Search over biaxial strain in the (0001) plane for a target band gap in Hf2CN4 (P-3m1)

This record follows a search for the biaxial strain in the (0001) plane that brings the band gap of Hf2CN4 (P-3m1) to 2.454 eV, within 0.005 eV. All runs used LDA in GPAW. Results can be looked up for the settings 0, +1, +2 and +3 %, but not for any intermediate setting.

The first run, at 0 %, gives 2.477 eV. The first run was made at an extreme setting, and the result was above the target. Only one side of the range is left to try. With +2 % the value is 2.418 eV.

The last two runs, joined by a straight line, point to about +0.8 %. The nearest available setting is +1 %. It gives 2.453 eV. This is within the tolerance, so the search stops here.

Here are all the runs from this section, in the order they were made.

<table>
<tr><th>strain (%)</th><th>band gap (eV)</th></tr>
<tr><td>0</td><td>2.477</td></tr>
<tr><td>2</td><td>2.418</td></tr>
<tr><td>1</td><td>2.453</td></tr>
</table>